Calculations with PET-OMat-S in UPET are used, one candidate at a time, to find which of 10 crystals of the Cu3Au type has a longitudinal speed of sound of 2.57 km/s to within 0.10 km/s.

Earlier calculations give the volume per atom of each candidate, as listed below.

| candidate | volume per atom (Å³) |
|---|---|
| YGa3 | 19.78 |
| Co3Ru | 11.52 |
| YIn3 | 25.32 |
| Cu3Au | 13.38 |
| MgAg3 | 17.95 |
| CaSn3 | 27.19 |
| YAl3 | 19.39 |
| Ni3Pd | 12.00 |
| GdTl3 | 27.93 |
| TiCo3 | 11.41 |

Among crystals of the Cu3Au type, a larger volume per atom has mostly gone with a lower longitudinal speed of sound in earlier results, and the choice of candidates follows this.

With MgAg3 as the first candidate, the result is 3.69 km/s. Too high a result points to a larger volume per atom, and YIn3, at 25.32 Å³, is calculated next, yielding 3.23 km/s. The result is too high, so the next candidate should have a larger volume per atom: GdTl3, at 27.93 Å³, which gives 2.55 km/s. This crystal is therefore the one that was sought.